The aim of this search is to find the share of Ga replaced by In at which the lattice parameter a of AlGa3O6 (R3) reaches 5.32 Å, within 0.02 Å. Each setting is checked by a calculation with PBEsol in the unnamed plane-wave code. Calculations are limited to a fixed set of settings, namely 0, 33.3, 66.7 and 100 %.

The initial run is made at 0 % and returns 4.94 Å. With the starting setting at the edge of what is available and its result below the target, the search can only proceed in one direction. It moves to 66.7 %, where the calculation returns 5.21 Å. The linear estimate from the last two runs is about 94 %. Taking the nearest available setting, 100 %, the calculation gives 5.33 Å. This meets the target within the allowed tolerance, and the search ends with three runs in total.